### The density of SrHgPBr (Pmm2) as a function of strain along [001] under uniaxial stress: locating a target value

The question is at which strain along [001] under uniaxial stress the density of SrHgPBr (Pmm2) reaches 5.134 g/cm³, within 0.009 g/cm³. We answer it with PBE calculations in VASP 6.6.1. Keep in mind that calculations are possible at -2, -1, 0, +1 and +2 % and at no other settings.

We start at 0 % and obtain 5.181 g/cm³. Known from physics: stretching a crystal usually lowers its density. With the current value too high, the search moves to +2 % and obtains 5.094 g/cm³. A straight line through the last two runs reaches the target at about +1.1 %. The nearest available setting is +1 %, which gives 5.138 g/cm³. This lies within the tolerance around the target of 5.134 g/cm³, so the search ends after three runs.